This study searches for the pressure that brings the lattice parameter a of ScAlO3 (C2/c) to 8.661 Å, to within 0.010 Å, using SevenNet-l3i5 calculations in SevenNet 0.13.0. Only the settings 0, 4, 8 and 12 GPa were available for the runs.

At 4 GPa, the first calculation gives a value of 8.786 Å. At this point the result is too high. It is known that pressure usually shortens the lattice parameters. This points the search toward 8 GPa, where the value is 8.718 Å.

A linear estimate from the last two results places the target near 11.4 GPa, so the next run is at 12 GPa, the closest available setting. It yields 8.655 Å. Since this falls within the tolerance, the search is finished.